For PtTeSe (P3m1), the goal is a mean nearest-neighbour distance of 2.604 Å within 0.001 Å, and PBE+D3(BJ) calculations in GPAW 26.7.0 are used to find the pressure that achieves it. Because the runs could be performed only at 0, 0.5, 1, 1.5 and 2 GPa, the search for the wanted value is restricted to these settings.

The first run, at 0 GPa, gives 2.609 Å. The value so far was too high. Because pressure usually brings the atoms closer together, the next run used 0.5 GPa, which gave 2.606 Å.

Drawing a straight line through the last two results places the target near 0.83 GPa. The run at 1 GPa, the nearest possible setting, gives 2.603 Å. That is close enough to the target of 2.604 Å, and the search is complete after three runs.